At which biaxial strain in the (001) plane does the density of TiW4 (Fmmm) come to 16.280 g/cm³, within 0.030 g/cm³? Calculations with PBEsol in VASP answer this. Runs are available only at the following settings: -1.6, -0.8, 0, +0.8 and +1.6 %.

At -1.6 %, the starting point, the result is 16.887 g/cm³.

So far the result is too high. It is known that stretching a crystal usually lowers its density, which points the search toward 0 %. That run gives 16.567 g/cm³.

A linear estimate from the last two runs points to about +1.43 %. The run is made at +1.6 %, the nearest available setting, and yields 16.276 g/cm³.

That falls within the tolerance, which completes the search in three runs.